We sought, among 16 crystals that contain barium, a crystal with a volume per atom of 37.0 Å³ to within 1.0 Å³. Candidates were calculated one after another with PBEsol using VASP. The candidates and their previously known mean atomic mass are as follows.

```
candidate          structure  mean atomic mass (u)
BaInH3      cubic perovskite                 51.03
Ba2Ag2SeC              P-6m2                 96.90
BaSrScTaO6          P4_2/mmc                 54.69
Ba2CoMoO6             P4/mmm                 52.55
BaNiSe2                 R-3m                 88.49
BaNaInP2               P-4m2                 67.42
Ba3Li                  Fm-3m                104.73
BaMgHfTiO6             F-43m                 48.40
Ba3CaNb2O9          P6_3/mmc                 52.12
Ba2TaAsO6               Pmm2                 62.65
BaHI                  P4/nmm                 88.41
BaGdSi4                 Immm                 67.82
BaSrHgBi2               Ima2                168.70
BaAu2                 P6/mmm                177.09
BaTiCuH6               F-43m                 28.31
Ba2HfVS6               P-3m1                 69.65
```

Among crystals that contain barium, a higher mean atomic mass has mostly been found together with a larger volume per atom in earlier results, and the selection of candidates was guided accordingly.

We began with Ba3CaNb2O9, for which the volume per atom is 15.4 Å³. As the result falls short of the target, we turned to a crystal with a higher mean atomic mass, namely BaSrHgBi2 (168.70 u), which yields 36.7 Å³. The result lies within the tolerance, and this crystal is therefore the one sought.